### Determination of the biaxial strain in the (001) plane yielding a specified strain normal to the plane for Cu2PdSn (P2_1/m)

A strain normal to the plane of -1.13 %, within 0.10 %, was sought for Cu2PdSn (P2_1/m) by varying the biaxial strain in the (001) plane. All runs were performed with PET-OMAD-S in UPET 0.3.1. No settings other than -1, -0.5, +0.5 and +1 % can be used in the calculations.

Initially, a value of 0.65 % was obtained at -0.5 %.

The result up to this point was too high. This, together with the fact that a crystal that is stretched in a plane usually gets thinner across it, led to +0.5 % being calculated next, and -0.58 % was obtained.

A straight line through the last two runs reaches the target at about +0.95 %. The nearest available setting, +1 %, gave -1.14 %.

This lies within the tolerance, and the search was ended after three runs.